Selecting one of the films that contain lead by its band gap

Which of 15 films that contain lead has a band gap of 0.804 eV, within 0.100 eV? The band gap is calculated for one candidate at a time with PBE in Quantum ESPRESSO.

Earlier calculations give the mean nearest-neighbour distance for every candidate, as the following table shows.

| candidate | crystal structure | film | mean nearest-neighbour distance (Å) |
|---|---|---|---|
| GeSn2Pb3(11-20) | P3m1 | 9.5 Å | 2.8627 |
| PbSbAsO6(11-20) | P312 | 7.8 Å | 1.9218 |
| PbSb2O6(11-20) | P-31m | 8.1 Å | 2.0218 |
| SiGe2Pb3(11-20) | P3m1 | 9.0 Å | 2.7489 |
| SrPbF4(11-20) | R-3m | 8.4 Å | 2.4061 |
| Li2SnPb(110) | Heusler | 7.4 Å | 2.9962 |
| SnPb4Se5(100) | I4/mmm | 4.4 Å | 2.8401 |
| Pb5SeS4(11-20) | R-3m | 4.3 Å | 2.7402 |
| Pb4TeS3(100) | C2/m | 21.3 Å | 2.8644 |
| PtRhPb4(110) | Cmme | 7.6 Å | 2.8354 |
| Pb6SeS5(110) | P2/m | 3.7 Å | 2.6526 |
| Pb3Te2S(10-10) | P-3m1 | 7.8 Å | 2.9491 |
| CdPbTeSe(11-20) | R3m | 8.7 Å | 2.7020 |
| SiPbC2(11-20) | R3m | 5.1 Å | 1.8683 |
| Sn2Pb3(0001) | – | 15 Å, Sn at the surface | 3.3885 |

Earlier results for films that contain lead show that those with a larger mean nearest-neighbour distance mostly have a smaller band gap. This guides the choice of the next candidate.

We start with Pb3Te2S(10-10). Its band gap comes out as 0.553 eV.

The result lies below the target, which points to a smaller mean nearest-neighbour distance. The next candidate is Pb4TeS3(100), with 2.8644 Å, and it gives 0.738 eV.

The result matches the target of 0.804 eV within the tolerance, and this crystal is the one sought. The search ends after two runs.